For HfNiSi (half-Heusler), which pressure brings the lattice parameter a to 5.7884 Å, within 0.0080 Å? We calculate it with PBE, using CP2K. The available runs are at 0, 4, 8 and 16 GPa only.

At 16 GPa the result is 5.6163 Å. The current value is too low, and pressure usually shortens the lattice parameters. So the next run uses 8 GPa. The result is 5.6918 Å. The linear estimate from the last two runs is about −2.2 GPa. The nearest setting we can use is 0 GPa: 5.7837 Å. That is within the tolerance, so the search stops here.